I wanted to find the biaxial strain in the (001) plane at which Fe3Ni (C2/m) had a net spin moment per atom of 1.958 μB, to within 0.008 μB, and ran PBEsol calculations in SIESTA to find it. The calculations could only be run at -1.6, -0.8, 0, +0.8 and +1.6 %.

The starting point was +1.6 %, and the run there gave 2.040 μB. The result from the first run, made at an end setting, was too high. Because no setting existed past that end, the search could only continue in one direction, and +0.8 % gave 2.010 μB. Drawing a straight line through the last two results put the target at roughly -0.59 %, so I ran the closest available setting, -0.8 %. It gave 1.920 μB. A straight line through the last two runs reached the target at about -0.12 %. The nearest available setting was 0 %, which gave 1.963 μB. That was within the tolerance of the target, so the search stopped there.